The volume per atom of NbMoS4 (P-6m2) as a function of biaxial strain in the (0001) plane

The aim was to find the biaxial strain in the (0001) plane at which NbMoS4 (P-6m2) has a volume per atom of 17.77 Å³, to within 0.05 Å³, using GFN1-xTB calculations in tblite 0.8.0. Calculations are available only at -1.2, 0, +1.2 and +2.4 %, so the answer is limited to these settings.

We started at -1.2 %, which gives 16.68 Å³. The value so far is too low, and since stretching a crystal usually gives it more volume, the next run moved to 0 %, which gave 17.04 Å³. A linear estimate from the last two runs points to about +2.4 %. We used +2.4 %, as near to this as possible, and found 17.75 Å³. With this the target of 17.77 Å³ is met within the tolerance, and the search is complete.